### Finding the pressure that gives PtSn (NiAs type) a chosen basal-plane thermal expansion coefficient at 300 K

For PtSn (NiAs type), we look for the pressure that gives a basal-plane thermal expansion coefficient at 300 K of 9.75 ×10⁻⁶/K, to within 0.10 ×10⁻⁶/K. Each run is a PET-OMAD-S calculation in UPET 0.3.1. We can carry out runs at 0, 2, 4 and 6 GPa and at no other settings.

The first run, at 4 GPa, gives 11.37 ×10⁻⁶/K.

We are above the target, and one run cannot show the way. A second run, at 0 GPa, gives 12.61 ×10⁻⁶/K.

Wrong direction, then. At 6 GPa, on the other side, the result is 9.70 ×10⁻⁶/K.

That is close enough to the target of 9.75 ×10⁻⁶/K, so we stop.